Out of 16 crystals that contain hafnium, the goal is one with a bulk modulus of 173.4 GPa, within 8.0 GPa. Candidates are calculated one after another with PET-OMAD-S in UPET. For each candidate, the formation energy is known from earlier work. The table lists them.

<table>
<tr><th>candidate</th><th>structure</th><th>formation energy (eV/atom)</th></tr>
<tr><td>Hf2AlGa</td><td>Cmmm</td><td>-0.4185</td></tr>
<tr><td>Zr3Hf2NbN6</td><td>P3m1</td><td>-1.8282</td></tr>
<tr><td>Hf4ZnAlGa5Ag</td><td>P-1</td><td>-0.3980</td></tr>
<tr><td>HfTa2NbC4</td><td>Pmm2</td><td>-0.7846</td></tr>
<tr><td>ZrHf2TaN4</td><td>R-3m</td><td>-1.7458</td></tr>
<tr><td>HfNbAlC</td><td>P-3m1</td><td>-0.6419</td></tr>
<tr><td>HfTiS4</td><td>Pc</td><td>-1.3881</td></tr>
<tr><td>Zr2HfTiSi8</td><td>Amm2</td><td>-0.7054</td></tr>
<tr><td>HfNbC2</td><td>P-6m2</td><td>-0.2191</td></tr>
<tr><td>HfTiGe2</td><td>Pmma</td><td>-0.5266</td></tr>
<tr><td>HfMoSi</td><td>P-62m</td><td>-0.7214</td></tr>
<tr><td>HfW2SnS8</td><td>C2/m</td><td>-0.7483</td></tr>
<tr><td>Hf3Ti2WN6</td><td>C2/m</td><td>-1.6097</td></tr>
<tr><td>Hf3CN2</td><td>C2/m</td><td>-1.6948</td></tr>
<tr><td>Y2HfB6</td><td>R-3m</td><td>-0.7519</td></tr>
<tr><td>Hf3Ge3N8</td><td>R-3m</td><td>-0.8418</td></tr>
</table>

For crystals that contain hafnium, previous results suggest that the formation energy and the bulk modulus tend to move in opposite directions. So a candidate with a higher formation energy is likely to have a lower bulk modulus. Starting with HfNbAlC, the result is 142.5 GPa. The result is below the target, so I moved to a crystal with a lower formation energy, namely Hf3Ge3N8 (-0.8418 eV/atom). That gives 215.8 GPa. A linear estimate from the last two results suggests a formation energy of about -0.7262 eV/atom. Among those left, HfMoSi is closest with -0.7214 eV/atom. Its result is 178.9 GPa. So this crystal is the one, found after three runs.